Adjusting biaxial strain in the (0001) plane to reach a set mean nearest-neighbour distance for MgZn2Cd3Te6 (P3m1)

SevenNet-l3i5+D3(BJ) calculations in SevenNet are used to find at which biaxial strain in the (0001) plane the mean nearest-neighbour distance of MgZn2Cd3Te6 (P3m1) equals 2.7469 Å, within 0.0020 Å. The accessible settings are limited to -2, -1, 0, +1 and +2 %, and no intermediate values can be run.

Starting at 0 %, the result is 2.7421 Å.

So far the result is too low, and stretching a crystal usually moves its atoms apart. This points to +2 % as the next setting, which yields 2.7593 Å.

Drawing a straight line through the last two results points to about +0.6 %. At +1 %, the nearest setting available, the result is 2.7510 Å.

Since 0 % and +1 % are adjacent settings whose results enclose the target of 2.7469 Å, no further setting can be tried, and neither result is within the tolerance. The closest value is 2.7510 Å, from +1 %. By linear interpolation, the target would be reached at about +0.5 %.